Calculations with PBE in VASP 6.6.1 are used to find the biaxial strain in the (0001) plane that gives CoRh7Ru6 (P3m1) a strain normal to the plane of 0.666 %, with a tolerance of 0.100 %. Runs are available at -2, -1, +1 and +2 % and at no intermediate or further settings.

Starting at +1 %, the calculated value is -0.623 %.

It is known that a crystal that is stretched in a plane usually gets thinner across it. With the current value too low, this points to -1 % as the next setting. The run gave 0.616 %.

Since this is close enough to 0.666 %, the search is complete.